Target: a minimum direct gap of 0.570 eV, within 0.060 eV, from a pool of 14 crystals of space group Imm2. Each run covers one candidate, using r2SCAN in the unnamed plane-wave code. All crystal structures used here come from an earlier relaxation with PBEsol. For guidance, the known mean atomic mass of every candidate is listed here.

```
candidate   mean atomic mass (u)
AlIn2SbP2                     73
KYNiO3                        39
Ga5SbAs2P2                    68
Zn2GeO3                       42
Ga2InAsP2                     65
MgZn2O3                       34
Zn2CdO3                       49
Al5As2P3                      38
Si2GeSnO8                     31
Nb2CO                         53
Si2SnC3                       35
KYPdO3                        47
Zn5TeSe2S2                    68
Zn2SnO3                       50
```

Among crystals of space group Imm2, a higher mean atomic mass has mostly gone with a smaller minimum direct gap in earlier results, and the search uses this as a guide.

A first run on KYNiO3 yields 0.866 eV. With the result too high, we turn to Zn2GeO3, which has a higher mean atomic mass (42 u). Result: 1.109 eV. With Zn2GeO3, the value moved away from the target despite the rule of thumb. Since mean atomic mass does not settle it alone, the search continues. With the result too high, we turn to Zn2SnO3, which has a higher mean atomic mass (50 u). Result: 0.201 eV. The linear estimate from the last two results is a mean atomic mass of about 47 u. KYPdO3, with 47 u, is nearest among those left and gives 1.296 eV. A linear estimate based on the last two results gives a mean atomic mass of about 49 u. Of the remaining crystals, Zn2CdO3 is closest at 49 u, and its result is 0.563 eV. With this result, the crystal that was looked for is found after five runs.